For MgSn2O3 (single layer), we search for the strain along a shortest lattice vector under uniaxial stress that brings the electron affinity to 2.834 eV within 0.006 eV. Each run is an LDA calculation in Quantum ESPRESSO. We can run the calculation at 0, +1, +2 and +4 %, and at no other setting.

Our starting point is 0 %, which gives 2.863 eV. Because the first run already sat at the end of the range and came out too high, every remaining setting lies on one side of it. We therefore continued with +2 % and obtained 2.803 eV. A linear estimate from the last two runs puts the target near +1.0 %. We run at +1 %, the closest setting available, and get 2.833 eV. This meets the target of 2.834 eV within the tolerance, so no further runs are needed.